Finding the pressure that gives GePb3C2 (Cmc2_1) a set lattice parameter b

At which pressure does GePb3C2 (Cmc2_1) reach a lattice parameter b of 23.7263 Å, within 0.0200 Å? PBEsol calculations in VASP answer this. The calculations can be run at 0, 2, 4 and 8 GPa and at no other setting.

At 0 GPa: 23.9875 Å.

Because pressure usually shortens the lattice parameters, a value that is too high calls for 2 GPa. Result: 23.8418 Å.

A straight line through the last two runs reaches the target near 3.6 GPa. The nearest available setting, 4 GPa, gives 23.7322 Å.

The target of 23.7263 Å is met within the tolerance, and the search stops here.